For GaSn (I-4m2), the question is which share of Ga replaced by In gives a density of 6.611 g/cm³, within 0.020 g/cm³. Calculations with PBE, run in the unnamed plane-wave code, are used to answer it. The runs were limited to 0, 33.3, 66.7 and 100 %, and any answer has to be chosen from among these settings.

The search starts at 0 %, and the value there is 6.516 g/cm³.

Run one used an extreme setting and fell short of the target. With only one direction left to try, 33.3 % came next and gave 6.622 g/cm³. The value is within the tolerance, which completes the search after two runs.